## Screening crystals that contain tin for a target maximum zone-centre phonon frequency without LO shift

This search covers 13 crystals that contain tin. The target is a maximum zone-centre phonon frequency without LO shift of 141.2 cm⁻¹, with a tolerance of 30.0 cm⁻¹, and I calculate the candidates singly with MACE-MPA-0 in MACE 0.3.16. Here are the known values of the volume per atom for the candidates, taken from earlier calculations.

| candidate | volume per atom (Å³) |
|---|---|
| In2Au2Sn (P-3m1) | 24.66 |
| FeNi2Sn3 (Cmmm) | 17.53 |
| TaSnPb2O6 (Fm-3m) | 14.19 |
| Sn3N4 (Fd-3m) | 13.27 |
| NaSrSn2O6 (Cmmm) | 13.51 |
| MgAu4Sn (F-43m) | 20.69 |
| TiSiSn2O8 (Cmm2) | 10.81 |
| Mg2SiSnN4 (I-4) | 12.61 |
| Zn3Ag3Sn2 (Pm) | 19.62 |
| Cu4PdSn (C2) | 14.14 |
| ZnSi2SnO7 (C2) | 11.73 |
| ZrSi2SnC2 (Imm2) | 15.70 |
| Hf4Cd3SnO12 (Im-3) | 13.10 |

I used a trend from earlier results for crystals that contain tin. Those with a larger volume per atom mostly have a lower maximum zone-centre phonon frequency without LO shift.

The first calculation, for TiSiSn2O8, gives 788.7 cm⁻¹. Since the result is too high, I moved to Zn3Ag3Sn2, whose volume per atom is larger at 19.62 Å³. The result is 146.6 cm⁻¹. I therefore ended the search here, since this is the crystal I set out to find.